The aim is a volume per atom of 13.27 Å³ (tolerance 0.03 Å³) for AlGaIn2N4 (Pc), to be reached by adjusting the biaxial strain in the (001) plane. All runs are carried out with Quantum ESPRESSO 7.5 at the PBEsol level. Runs are limited to the following settings: -1.6, -0.8, 0, +0.8 and +1.6 %.

The first run, at 0 %, gives 12.96 Å³.

A value that is too low has been obtained up to this point. Given that stretching a crystal usually gives it more volume, the next run is made at +1.6 %. The result is 13.26 Å³. With 13.26 Å³ at +1.6 %, the result lies within the tolerance, and the search ends after two runs.